The task: among 9 crystals of space group C2/m, find one with a density of 3.208 g/cm³, within 0.200 g/cm³. Each candidate is calculated in turn with SevenNet-l3i5 in SevenNet.

We already have the mean atomic mass for all candidates:

```
candidate     mean atomic mass (u)
Cd5Se3S2                      86.3
Zn2Al2GaInO8                  35.5
Sc5Ga2N7                      33.0
Nb2S5                         49.4
Gd2O3                         72.5
NbVW2                        127.9
VMo2S4                        53.0
Li5NbO5                       18.9
Y4SiO8                        39.4
```

Among crystals of space group C2/m, a higher mean atomic mass mostly goes with a higher density. Earlier results show this. We use it to pick the next candidate. Candidate one is Cd5Se3S2. Its calculated density is 6.324 g/cm³. That is too high. So a crystal with a lower mean atomic mass comes next: VMo2S4, whose mean atomic mass is 53.0 u. It gives 5.409 g/cm³. Above target, so the search turns to a lower mean atomic mass. Sc5Ga2N7 has 33.0 u and gives 4.942 g/cm³. Too high. We move to a lower mean atomic mass and pick Li5NbO5 (18.9 u). The result is 3.095 g/cm³. It meets the tolerance. This crystal is the answer, found after four runs.